The task is to find, among 13 crystals that contain arsenic, a crystal with a band gap of 0.67 eV, within 0.05 eV. Each candidate is calculated in turn with PBE+D3 in SIESTA. Earlier calculations give the mean nearest-neighbour distance of each candidate, listed below.

| candidate | structure | mean nearest-neighbour distance (Å) |
|---|---|---|
| Mg2AsCl | R3m | 2.554 |
| Ga3SbAs2 | I-4m2 | 2.535 |
| Al4SbAsP2 | P-42m | 2.456 |
| AlGa3SbAs2P | Pm | 2.466 |
| InAs | zinc blende | 2.674 |
| Ga2AsP | P-4m2 | 2.418 |
| AlBAsN | P-6m2 | 1.894 |
| Mg3AsP | Pmm2 | 2.619 |
| Ga4As3P | P-43m | 2.436 |
| Ga4AsP3 | P-43m | 2.401 |
| In4SbAsP2 | Cm | 2.626 |
| CaCd2As2 | P-3m1 | 2.772 |
| Ga2AsP | P3m1 | 2.417 |

Among crystals that contain arsenic, a larger mean nearest-neighbour distance has mostly gone with a smaller band gap in earlier results, which helps us decide what to try. Our first calculation is for Ga4AsP3, and it gives a band gap of 1.30 eV. Too high. We move to InAs, whose mean nearest-neighbour distance is larger at 2.674 Å, and get 0.00 eV. A straight line through the last two results puts the target at a mean nearest-neighbour distance of about 2.533 Å. Of the crystals left, Ga3SbAs2 comes nearest, at 2.535 Å, and gives 0.00 eV. That is too low, so the next candidate should have a smaller mean nearest-neighbour distance: Ga2AsP (P-4m2), with 2.418 Å. It gives 0.97 eV. Drawing a straight line through the two latest results suggests a mean nearest-neighbour distance of about 2.454 Å. The closest remaining candidate is Al4SbAsP2 (2.456 Å), which gives 0.58 eV. Since the result is below the target, we pick a crystal with a smaller mean nearest-neighbour distance, namely Ga4As3P (2.436 Å). It gives 0.64 eV. That matches the target of 0.67 eV, so this is the crystal we were looking for, found after six runs.